Which thickness of a film with (10-10) faces gives LiC6 (P6/mmm) the wanted work function

The work function of LiC6 (P6/mmm) should come to 5.503 eV, within 0.007 eV. The question is which thickness of a film with (10-10) faces achieves this, and PBEsol calculations in Quantum ESPRESSO 7.5 settle it. Runs were possible at a fixed set of values, namely 3.7, 7.5, 11.2 and 14.9 Å.

A first run at 7.5 Å returns 5.570 eV.

That is too high. A single run does not show which way to go, so a second run follows at 14.9 Å. It gives 5.485 eV.

The runs at 7.5 Å and 14.9 Å bracket the target. A run at 11.2 Å, in between, gives 5.503 eV.

The value falls within the tolerance. With three runs, the search is complete.

The table that follows sums up the runs, from first to last.

```
thickness (Å),work function (eV)
7.5,5.570
14.9,5.485
11.2,5.503
```